The task is to find a biaxial strain in the (0001) plane for MgCl2 (R-3m). At that biaxial strain in the (0001) plane, the minimum direct gap should be 5.057 eV, within 0.020 eV. Calculations with WC in Elk answer this. The crystal structures were relaxed beforehand with PBE+D3(BJ). The settings at which a calculation may be performed are restricted to 0, +1, +2 and +3 %.

The first result is 5.461 eV. It comes from the run at 0 %. The first run used a setting at one end of the range. Its result was too high. Only settings on one side remain. The next run uses +2 %. It gives 5.183 eV. The last two runs give a straight line. That line hits the target at roughly +2.9 %. So the next run is at +3 %. It yields 5.048 eV. The value is close enough to the target. No further runs are needed.

The table below lists every run. The runs appear in the order in which they were made.

| strain (%) | minimum direct gap (eV) |
|---|---|
| 0 | 5.461 |
| 2 | 5.183 |
| 3 | 5.048 |